Selection of a crystal from crystals with the fluorite structure by its band gap

We search among 10 crystals with the fluorite structure for a crystal with a band gap of 1.80 eV, within 0.20 eV. We calculate the band gap for one candidate at a time with r2SCAN+rVV10 in VASP. All calculations use structures that we first relax with r2SCAN.

The following table gives the known mean atomic mass of each candidate.

| candidate | mean atomic mass (u) |
|---|---|
| HfO2 | 70 |
| TiF2 | 29 |
| TiCl2 | 40 |
| CoSi2 | 38 |
| ZrO2 | 41 |
| FeSi2 | 37 |
| ScH2 | 16 |
| TiH2 | 17 |
| TiBr2 | 69 |
| ZrSi2 | 49 |

Among crystals with the fluorite structure, earlier results indicate that the mean atomic mass and the band gap mostly rise together, with a higher mean atomic mass pointing to a larger band gap. This guides the search.

We start with FeSi2 and obtain a band gap of 0.00 eV.

A higher mean atomic mass should raise the result, so we calculate ZrSi2, with 49 u, and find 0.00 eV.

The value falls short of the target. We therefore choose TiBr2, whose mean atomic mass is higher at 69 u, and obtain 1.72 eV.

With this result inside the tolerance, the search identifies this crystal and concludes after three runs.